## Identification among crystals of space group Pmm2 of a crystal with a given electron–phonon coupling constant

Which of 12 crystals of space group Pmm2 has an electron–phonon coupling constant of 0.240, to within 0.010? Candidates are calculated one after another with PBEsol in the unnamed code.

For each candidate, the Fermi velocity is available from earlier work and appears in the table below.

| candidate | mean Fermi velocity (×10⁵ m/s) |
|---|---|
| PtRuW2 | 4.319 |
| AgPtW2 | 4.042 |
| NiPtMo2 | 3.332 |
| AlCuRh2 | 4.487 |
| Cu3Au | 8.466 |
| AuPd3 | 2.130 |
| NiPdSi2 | 6.259 |
| CuAu3 | 10.583 |
| AgPtMo2 | 3.805 |
| AlCuRu2 | 2.830 |
| TiNbN2 | 2.892 |
| AgAu3 | 11.008 |

The search is guided by earlier results for crystals of space group Pmm2: in these, a higher Fermi velocity is mostly accompanied by a smaller electron–phonon coupling constant.

The initial calculation, for AgPtW2, returns 0.341.

With the value too high, NiPdSi2 is chosen next for its higher Fermi velocity of 6.259 ×10⁵ m/s. The calculation returns 0.322.

That is too high, so the next candidate has a higher Fermi velocity: CuAu3, at 10.583 ×10⁵ m/s. It gives 0.245.

This crystal therefore meets the target of 0.240 within the tolerance and is the one sought.